### Finding the biaxial strain in the (0001) plane that gives Ge3N4 (P6_3/m) the density we want

The question was at which biaxial strain in the (0001) plane the density of Ge3N4 (P6_3/m) reaches 5.32 g/cm³, within 0.01 g/cm³. I answered it with WC calculations in SIESTA. The setup allows runs at -3.6, -2.4, -1.2 and 0 %, but not at any other setting.

First I tried -3.6 % and got 5.42 g/cm³. With the current value too high, and given that stretching a crystal usually lowers its density, the sensible next step was -1.2 %. It produced 5.23 g/cm³. A linear estimate from the last two runs gives about -2.3 %. Running at -2.4 %, the nearest setting available, gave 5.32 g/cm³. This lands close enough to the target of 5.32 g/cm³, and the search ended after three runs.